**Searching crystals of four elements for a wanted mean nearest-neighbour distance**

The target was a mean nearest-neighbour distance of 2.4406 Å, within 0.0300 Å. The candidates were 10 crystals of four elements. I calculated one at a time, with MACE-MPA-0+D3(BJ) in MACE. These are the known mean atomic masses of the candidates:

<table>
<tr><th>candidate</th><th>mean atomic mass (u)</th></tr>
<tr><td>AlGaInSb3 (Cm)</td><td>96.1</td></tr>
<tr><td>NaCNO (R3m)</td><td>16.3</td></tr>
<tr><td>GaInAsP (Pmm2)</td><td>72.6</td></tr>
<tr><td>Li2TaNbO6 (Pmm2)</td><td>38.4</td></tr>
<tr><td>Ba3HfTi2O9 (Amm2)</td><td>55.3</td></tr>
<tr><td>NaLiY2S4 (P1)</td><td>42.0</td></tr>
<tr><td>Ti2Ni2SiGe (P-4m2)</td><td>52.3</td></tr>
<tr><td>Rb2TaNbO6 (Pm)</td><td>54.1</td></tr>
<tr><td>Zr2HfSiO8 (P-4m2)</td><td>43.1</td></tr>
<tr><td>LaBiS2O (P4/nmm)</td><td>85.6</td></tr>
</table>

Earlier results for crystals of four elements show that those with a higher mean atomic mass mostly have a larger mean nearest-neighbour distance. I used that to pick the next candidate.

The first candidate was NaCNO. Its mean nearest-neighbour distance came out at 1.5149 Å. That is too low, so I picked a crystal with a higher mean atomic mass: LaBiS2O, at 85.6 u. It gave 2.5231 Å. The last two results, on a straight line, call for a mean atomic mass near 79.9 u. Among the remaining crystals, GaInAsP is closest with 72.6 u. Its result was 2.4576 Å. That matches 2.4406 Å within the tolerance. This is the one. It took three runs.